Search among crystals that contain iridium by longitudinal speed of sound

Calculations with r2SCAN in the unnamed plane-wave code are made, candidate by candidate, to find which of 13 crystals that contain iridium reaches a longitudinal speed of sound of 5.575 km/s within 0.080 km/s.

For every candidate, the mean atomic mass is available in advance, as listed here.

| candidate | structure | mean atomic mass (u) |
|---|---|---|
| TiIr3 | I4/mmm | 156.13 |
| Nb6AlIr | Pm-3 | 97.08 |
| PtIrW2 | Pmm2 | 188.75 |
| Co3IrSi4 | R3 | 60.17 |
| NiAgIr2 | P4/mmm | 137.75 |
| IrAs3 | Im-3 | 104.25 |
| NbIr | P4/mmm | 142.56 |
| NiIr3 | P4/mmm | 158.84 |
| CuAgIrRu | P4mm | 116.18 |
| CoNi2IrSi8 | R-3m | 49.43 |
| IrGe | C2/m | 132.43 |
| CuIr | Pmmn | 127.88 |
| Ti2Al2RhIrRu2 | I4mm | 80.87 |

Among crystals that contain iridium, a higher mean atomic mass has mostly gone with a lower longitudinal speed of sound in earlier results. The choice of candidate is guided by this.

For NiAgIr2, the first candidate, a longitudinal speed of sound of 4.723 km/s is obtained.

With the result too low, Nb6AlIr is calculated next, as its mean atomic mass of 97.08 u is lower. The value obtained is 5.905 km/s.

By linear estimate, the target corresponds to a mean atomic mass of about 108.43 u. The next candidate is therefore IrAs3, whose mean atomic mass is 104.25 u. It gives 5.519 km/s.

This result is close enough to 5.575 km/s, and the crystal is taken as the one sought. In total, three runs were made.